Here the question is which of 11 crystals of space group Cmcm that contain ruthenium gives a density of 8.293 g/cm³. A deviation of 0.200 g/cm³ is allowed. The density is calculated candidate by candidate, using PBEsol in VASP. The mean atomic mass is already available for all candidates. The table gives it.

```json
[
  {"candidate": "AlCoRu", "mean atomic mass (u)": 62},
  {"candidate": "CoRu", "mean atomic mass (u)": 80},
  {"candidate": "AlRhRu", "mean atomic mass (u)": 77},
  {"candidate": "Co6Ru", "mean atomic mass (u)": 65},
  {"candidate": "SrRuO3", "mean atomic mass (u)": 47},
  {"candidate": "Gd3RuO7", "mean atomic mass (u)": 62},
  {"candidate": "Li2RuSb2", "mean atomic mass (u)": 72},
  {"candidate": "RhRu2", "mean atomic mass (u)": 102},
  {"candidate": "Ti3Ru", "mean atomic mass (u)": 61},
  {"candidate": "RuPbO3", "mean atomic mass (u)": 71},
  {"candidate": "CaRuO3", "mean atomic mass (u)": 38}
]
```

The choice is guided by earlier results. In crystals of space group Cmcm that contain ruthenium, the mean atomic mass and the density mostly rise together. A higher mean atomic mass points to a higher density.

First comes AlRhRu. Its result is 9.333 g/cm³.

The value is too high. The next crystal, RuPbO3, has a lower mean atomic mass: 71 u. It gives 9.734 g/cm³.

RuPbO3 shows the limits of the guide. Its result is further from the target. The mean atomic mass does not explain everything. The search goes on. Since the value is too high, we choose AlCoRu, with a lower mean atomic mass of 62 u. The calculation gives 8.277 g/cm³.

This is the crystal we were looking for.